## Finding the thickness of a film with (110) faces that gives VFe (CsCl type) its target maximum atomic spin moment

This part of the work searches over thickness of a film with (110) faces for VFe (CsCl type) until its maximum atomic spin moment matches 0.46 μB to within 0.03 μB, using PBEsol calculations in GPAW. Only 4, 8, 12 and 16.1 Å are open to us as settings for the runs.

The first run, at 12 Å, gives 0.88 μB. Since the value is too high and one run can't show the direction, we checked 8 Å as well, which gives 0.47 μB. This is close enough to the target of 0.46 μB, and we stop after two runs.